Which of 11 bismuth-doped crystals has a maximum gap near the Fermi level of 0.272 eV, to within 0.060 eV? To answer this, the maximum gap near the Fermi level is calculated candidate by candidate with PBEsol, using VASP 6.6.1. The following table lists the change in volume per atom of each candidate, as known from earlier calculations.

| candidate | crystal structure | defect | change in volume (%) |
|---|---|---|---|
| La2Pt2O7 | Fd-3m | Bi-doped, cell of 44 atoms | -0.3 |
| Ba2TiSnO6 | Amm2 | Bi-doped, cell of 40 atoms | 3.1 |
| Y2Si2O7 | P2_1/m | Bi-doped, cell of 44 atoms | 1.7 |
| Cd5TeSe4 | Imm2 | Bi-doped, cell of 30 atoms | 1.7 |
| Zn2Sn3O8 | P6_3mc | Bi-doped, cell of 26 atoms | 11.6 |
| Si2Ge3SnN8 | Imm2 | Bi-doped, cell of 28 atoms | 6.6 |
| Sr2ZnN2 | I4/mmm | Bi-doped, cell of 25 atoms | -1.0 |
| Ge4SnTe4Se | Cm | Bi-doped, cell of 30 atoms | -0.7 |
| MgZn3O4 | Amm2 | Bi-doped, cell of 32 atoms | 3.2 |
| BaSrZrTiO6 | F-43m | Bi-doped, cell of 40 atoms | 3.1 |
| GeTe | R3m | Bi-doped, cell of 32 atoms | -0.5 |

Since earlier results for bismuth-doped crystals show a larger maximum gap near the Fermi level mostly accompanying a larger change in volume per atom, this relation serves as a guide in the search.

As the first candidate we take Bi-doped MgZn3O4. Its maximum gap near the Fermi level comes out at 1.580 eV. Since the result lies above the target, we turn to a crystal with a smaller change in volume per atom, namely Bi-doped Ge4SnTe4Se at -0.7 %. It gives 0.236 eV. This lies within the tolerance around the target of 0.272 eV, so this crystal is the one sought, found after two runs.